Target mean nearest-neighbour distance of SiC (zinc blende): search over biaxial strain in the (001) plane

Calculations with PBEsol in SIESTA 5.4.2 were used to determine the biaxial strain in the (001) plane at which the mean nearest-neighbour distance of SiC (zinc blende) reaches 1.921 Å, within 0.001 Å. No settings other than 0, +1, +2 and +3 % were considered in the calculations.

A first run is made at 0 %. It gives 1.896 Å. The next run used +2 %, which gave 1.913 Å. This setting was chosen on the side indicated by physics, since stretching a crystal usually moves its atoms apart and the preceding value was too low. A linear estimate through the last two results gives about +2.9 %. The closest available setting, +3 %, is used next and yields 1.921 Å. The target 1.921 Å is thereby reached within the tolerance, and no further runs were made.